From a pool of 8 crystals that contain hafnium, one candidate at a time is calculated with WC in GPAW, with the goal of finding a band gap of 2.046 eV to within 0.090 eV. The geometries used here were obtained from earlier relaxations with LDA.

The mean atomic mass, already known for every candidate, is listed below.

| candidate | structure | mean atomic mass (u) |
|---|---|---|
| HfTiPb2O6 | P4mm | 74 |
| Hf5Si3 | P6_3/mcm | 122 |
| HfSn3O8 | C2/m | 55 |
| BaCaHfTiO6 | I-4 | 50 |
| HfTaN2 | P-6m2 | 97 |
| HfGe3O8 | C2/m | 44 |
| Hf2W2N5 | C2/m | 88 |
| ZrHfN2 | P-6m2 | 74 |

The choice of candidates is guided by the observation, from earlier results for crystals that contain hafnium, that a higher mean atomic mass tends to coincide with a smaller band gap. The search starts with Hf2W2N5, yielding 0.000 eV. With the value too low, a lower mean atomic mass is sought, and HfGe3O8 (44 u) is selected. It returns 2.013 eV. Agreement with 2.046 eV is achieved within the tolerance, identifying this crystal as the one sought.